We search 11 crystals that contain indium for a Debye temperature of 248.7 K, within 10.0 K. Each candidate needs its own calculation. These use RPBE in SIESTA 5.4.2. The table below lists the candidates with their known mean atomic mass.

```
candidate          mean atomic mass (u)
GaInCu2O4 (P-3m1)                 46.95
Y2ScInN4 (P2/m)                   49.20
In4Sb3As (P-43m)                 112.44
In2AsP (P-4m2)                    83.88
In3AsP2 (Imm2)                    80.22
In4AsP3 (P-43m)                   78.39
Sc3InN4 (P4/mmm)                  38.21
InAs (Pa-3)                       94.87
In4AsN3 (P-43m)                   72.03
In2AsP (P3m1)                     83.88
ScInO3 (R32)                      41.55
```

For crystals that contain indium, earlier results link two properties. A higher mean atomic mass mostly comes with a lower Debye temperature. We pick candidates with this in mind.

We start with In4AsP3. The result is 274.0 K.

The result is above the target. The next candidate should have a higher mean atomic mass. We take In2AsP (P-4m2), whose mean atomic mass is 83.88 u. It gives 255.4 K.

The tolerance is met. We have found the crystal we were looking for.